Among 11 crystals with the antifluorite structure, one with a density of 7.82 g/cm³, within 0.20 g/cm³, is sought. Calculations use LDA in VASP, one candidate per run.

Mean atomic mass is already known for each candidate:

```
candidate,mean atomic mass (u)
Ga2Au,112.14
Mg2Si,25.56
Na2Se,41.65
Li2Te,47.16
Ag2Se,98.24
Cu2Ge,66.57
Cu2Se,68.69
Na2S,26.01
Cs2Te,131.14
Zn2C,47.59
Rb2Te,99.51
```

In earlier results for crystals with the antifluorite structure, the mean atomic mass and the density mostly rise together. A candidate with a higher mean atomic mass is therefore expected to have a higher density.

The search starts with Ag2Se: density is 8.15 g/cm³. The value is too high. Cu2Ge, whose mean atomic mass is lower at 66.57 u, gives 7.77 g/cm³. With this result inside the tolerance, this crystal is the answer. The search ends.